We are given 9 crystals of space group P2_13 and wish to find one whose density lies within 0.4 g/cm³ of 13.2 g/cm³. The density is computed for a single candidate at a time, with SevenNet-l3i5 in SevenNet 0.13.0. Each candidate's mean atomic mass is available in advance, and the values are set out below.

```
candidate  mean atomic mass (u)
IrSi                        110
AlAg                         67
BeAu                        103
GeSeO                        56
MgPt                        110
SiO2                         20
AlPd                         67
AlCo                         43
NaClO3                       21
```

For crystals of space group P2_13, earlier results indicate that the density is mostly higher where the mean atomic mass is higher. We let this steer the search.

Take NaClO3 first. Its calculated density is 2.4 g/cm³.

To bring the value up, we move to IrSi, whose mean atomic mass of 110 u is higher. Its result is 13.6 g/cm³.

This is the crystal we were looking for, so the search ends here.